Finding a target band gap among crystals of space group P3m1

The goal is a band gap of 1.10 eV, within 0.06 eV. The candidates are 9 crystals of space group P3m1. We calculate them one after the other with WC+SOC, using GPAW. The structures used here come from an earlier relaxation with r2SCAN, which is another method.

Below is the mean atomic mass of each candidate. These values are already known.

```
candidate	mean atomic mass (u)
Al2GaInN4	36.82
Zn2CdSeS2	64.38
Al2GaInSb4	90.69
Al2GaInP4	45.30
Si2Ge2SnC	55.36
InB2SbP2	53.36
MgZn2SeS2	49.69
Zn2BeSeS2	47.14
AlB2SbP2	38.72
```

Among crystals of space group P3m1, the band gap is mostly smaller where the mean atomic mass is higher. This is known from earlier results. We choose candidates with it in mind. The search begins with Al2GaInP4, which gives 1.02 eV. The value is below the target. So the next crystal should have a lower mean atomic mass. AlB2SbP2 has 38.72 u, and it gives 0.23 eV. Against the rule of thumb, AlB2SbP2 moves us away from the target. The mean atomic mass is clearly not all that counts. The search continues. Since the value is too low, the search moves to a lower mean atomic mass. Al2GaInN4, with 36.82 u, gives 1.10 eV. The search ends here, after three runs. This is the crystal we looked for.